Problem: which of 17 films that contain mercury has a work function of 4.160 eV, within 0.090 eV? The work function is calculated for one candidate at a time with PBEsol in Quantum ESPRESSO 7.5.

Earlier calculations give the following values of mean nearest-neighbour distance for the candidates.

| candidate | crystal structure | film | mean nearest-neighbour distance (Å) |
|---|---|---|---|
| Cu2Au3Hg3(111) | – | 9 Å, Hg at the surface | 2.724 |
| Sr4AuHgC2(001) | – | 10 Å, Hg at the surface | 2.696 |
| Ca3MgHg(100) | – | 8 Å, Mg at the surface | 3.149 |
| HgRu2Si(110) | P4/mmm | 8.3 Å | 2.531 |
| BaHgPb(001) | C2/m | 6.1 Å | 3.191 |
| ZnCu2Hg(110) | Pmmm | 4.3 Å | 2.583 |
| Zn2Hg3(101) | – | 12 Å, Zn at the surface | 2.911 |
| Na2HgSn(110) | F-43m | 5.1 Å | 2.968 |
| CdNiHg2Pb2(11-20) | R-3m | 4.6 Å | 2.640 |
| Ca3AgHg(100) | – | 8 Å, Ag at the surface | 3.001 |
| Mg5Zn3Hg2O10(001) | – | 11 Å, Hg at the surface | 2.094 |
| La2HgSi2Pb(010) | Imm2 | 4.6 Å | 2.758 |
| ZnBeHg2(001) | P2_1 | 18.8 Å | 2.387 |
| Ca3Hg2(100) | – | 8 Å, Hg at the surface | 3.086 |
| Hg2P3Cl(001) | C2/c | 15.0 Å | 2.382 |
| InHg2(100) | I4/mmm | 3.7 Å | 3.131 |
| LaHg2(11-20) | P6/mmm | 12.5 Å | 3.033 |

Earlier results for films that contain mercury show that those with a larger mean nearest-neighbour distance mostly have a smaller work function. This guides the choice of the next candidate.

For ZnBeHg2(001), the first candidate, the result is 4.566 eV.

To bring the result down, the search picks a crystal with a larger mean nearest-neighbour distance: HgRu2Si(110) (2.531 Å). It gives 4.833 eV.

For HgRu2Si(110), the outcome runs against the tendency, so mean nearest-neighbour distance does not account for everything. The search goes on. To bring the value down, La2HgSi2Pb(010) is calculated (mean nearest-neighbour distance 2.758 Å, larger): 2.910 eV.

Drawing a straight line through the last two points suggests a mean nearest-neighbour distance of roughly 2.610 Å. We take ZnCu2Hg(110), with 2.583 Å, and obtain 4.502 eV.

From a linear estimate, the target corresponds to a mean nearest-neighbour distance near 2.621 Å. The closest remaining crystal is CdNiHg2Pb2(11-20), at 2.640 Å, and its result is 4.106 eV.

That result matches the target of 4.160 eV, and the search stops after five runs.